Question: which of 12 crystals of three elements has a volume per atom of 17.5 Å³, within 0.6 Å³? The volume per atom is calculated with r2SCAN in the unnamed code, one candidate at a time. For all candidates the mean atomic mass is available in advance, as listed below.

```
candidate,structure,mean atomic mass (u)
ScAlO3,P6_3/mmc,23.99
GaCuO2,Pna2_1,41.32
AlIn2N3,Immm,49.77
Si4Ge3C,P-43m,42.78
Ga7Sb3As4,R3m,82.36
InBiS2,P2_1/m,96.98
NiIrSi2,Pmn2_1,76.77
NbV3O8,Cm,31.14
SrAlGe,P-6m2,62.41
LuRh3B,Pm-3m,98.90
Sc3Al2N5,C2/m,25.89
TaNb2W,Heusler,137.65
```

Trend for crystals of three elements from earlier results: higher mean atomic mass, mostly larger volume per atom. The search follows this trend.

NiIrSi2 is taken first. Result: 13.2 Å³. Below target, so the next choice is LuRh3B, with a higher mean atomic mass of 98.90 u. It yields 14.2 Å³. This is too low, so a crystal with a higher mean atomic mass is next: TaNb2W, with a mean atomic mass of 137.65 u. It gives 17.3 Å³. This meets the target within the tolerance, and the search among the crystals ends here.